# Finding the share of Zn replaced by Mg that gives Zn3HgSe2S2 (Cm) a chosen density

At what share of Zn replaced by Mg is the density of Zn3HgSe2S2 (Cm) equal to 4.399 g/cm³, within 0.090 g/cm³? PBE calculations in SIESTA give the answer. The available settings are 0, 33.3, 50, 83.3 and 100 %, and no others can be run.

Starting at 33.3 % gives 4.831 g/cm³.

Too high. One point gives no direction, so the next run is at 83.3 %, with 4.118 g/cm³.

A straight line through the two latest runs points to about 64 %. The run at 50 %, closest to it, gives 4.585 g/cm³.

No setting meets the target. 50 % and 83.3 % are neighbours, and the target lies between their results, but neither is within the tolerance. The closest is 50 %, with 4.585 g/cm³. A straight line between the two results reaches 4.399 g/cm³ at about 63 %.